The question is at which biaxial strain in the (001) plane the band gap of Mg3ZnO4 (Pm-3m) reaches 2.150 eV, within 0.002 eV. Calculations with LDA in CP2K answer it. The set of accessible settings is limited to -1.6, -0.8, 0, +0.8 and +1.6 %.

A first run at 0 % gives 2.142 eV. The value is too low. A single run cannot show the direction. So a second run is made at -0.8 %, giving 2.150 eV. The target of 2.150 eV is met within the tolerance. The search stops here.